The aim is to determine the pressure for which NiCu (R-3m) attains a density of 9.034 g/cm³, within a tolerance of 0.010 g/cm³. The calculations are carried out in VASP with PBE. Calculations are available only at the following settings: 0, 1.5, 3 and 4.5 GPa.

Starting at 0 GPa, the value obtained is 8.950 g/cm³.
So far the result is too low. It is known that pressure raises the density. The search therefore moves to 3 GPa, which yields 9.105 g/cm³.
A linear estimate based on the last two results places the target near 1.6 GPa. The closest setting that can be used is 1.5 GPa, and it yields 9.029 g/cm³.
This lies within the tolerance around the target of 9.034 g/cm³, and the search ends after three runs.